## Search over biaxial strain in the (001) plane for a set maximum zone-centre phonon frequency without LO shift in Ba2HfPbO6 (P4/mmm)

PET-MAD-S 1.6+D3(BJ) calculations in UPET 0.3.1 are used to find the biaxial strain in the (001) plane that gives Ba2HfPbO6 (P4/mmm) a maximum zone-centre phonon frequency without LO shift of 708 cm⁻¹. A result within 2 cm⁻¹ counts as a match. The settings that can be computed are 0, +1, +2 and +3 %.

The search starts at +1 %. The result there is 719 cm⁻¹. Too high. A single run cannot show the direction, so 0 % is tried next. It gives 709 cm⁻¹. That is within the allowed distance from 708 cm⁻¹. The search is complete.